## Matching a desired maximum zone-centre phonon frequency without LO shift among crystals that contain gallium

Which of 13 crystals that contain gallium has a maximum zone-centre phonon frequency without LO shift of 232 cm⁻¹, within 20 cm⁻¹? To find out, the maximum zone-centre phonon frequency without LO shift is calculated with PET-OMat-S in UPET, one candidate at a time.

The following table gives the known mean atomic mass for every candidate.

```
candidate           mean atomic mass (u)
AlGa4As5 (I-4)                        68
GaCo4AuS8 (F-43m)                     54
Ga4As3 (R-3m)                         72
GaSnTe2 (P4/mmm)                     111
Al3GaIn2P6 (Cm)                       47
AlGaCu2Te4 (I-4)                      92
GaCo3N (Pm-3m)                        52
Mn3Ga2Co3N2 (Pmmm)                    51
Y2GaP3 (P-6m2)                        57
AlGaIn4N6 (P3m1)                      53
Ga2InBiAs2 (P3m1)                    102
Ga2In4SbAs5 (C2)                      91
Ga2BiN3 (P3m1)                        65
```

Among crystals that contain gallium, the mean atomic mass and the maximum zone-centre phonon frequency without LO shift tend to move in opposite directions in earlier results, so a higher mean atomic mass points to a lower maximum zone-centre phonon frequency without LO shift. This helps decide where to look.

To start with, AlGaCu2Te4 is calculated and gives 292 cm⁻¹.

Since the value is above the target, the search moves to a crystal with a higher mean atomic mass, namely Ga2InBiAs2 (102 u), which gives 225 cm⁻¹.

The result sits close enough to the target to settle the matter, and the search ends with this crystal after two runs.